Among 12 crystals that contain niobium, we look for one with a formation energy of -1.4779 eV/atom within 0.1000 eV/atom. LDA calculations in SIESTA handle one candidate after the other.

The table below shows the mean nearest-neighbour distance of each candidate, as found in earlier calculations.

```
candidate,structure,mean nearest-neighbour distance (Å)
Ta3NbO10,Pm,1.9172
Nb3Ru,Fm-3m,2.7506
NbVO4,Cmmm,1.9470
TiNbMo2,C2/m,2.6856
Nb2PdS6,C2/m,2.3855
TaNbW2Se4S4,P-6m2,2.4922
TaNbSe5,P2/m,2.4659
NbBiCl,R3m,2.6747
NbBi2SbF2,P-6m2,2.7606
HfNb2CN2,P3m1,2.2043
Ba2NbO4,I4/mmm,2.1990
TaNbCo6,P4/mmm,2.5131
```

The search draws on a trend from earlier results: crystals that contain niobium with a larger mean nearest-neighbour distance mostly have a higher formation energy. The first candidate is TaNbSe5, with a formation energy of -0.3652 eV/atom. To bring the value down, the next candidate is Ba2NbO4, with a smaller mean nearest-neighbour distance of 2.1990 Å. It gives -3.3688 eV/atom. The last two results, joined by a straight line, point to a mean nearest-neighbour distance of about 2.3670 Å. Of the candidates left, Nb2PdS6 lies closest with 2.3855 Å. It gives -1.1021 eV/atom. That is too high, so the next candidate has a smaller mean nearest-neighbour distance: HfNb2CN2, at 2.2043 Å. It gives -1.5256 eV/atom. With this result inside the tolerance, the search is complete.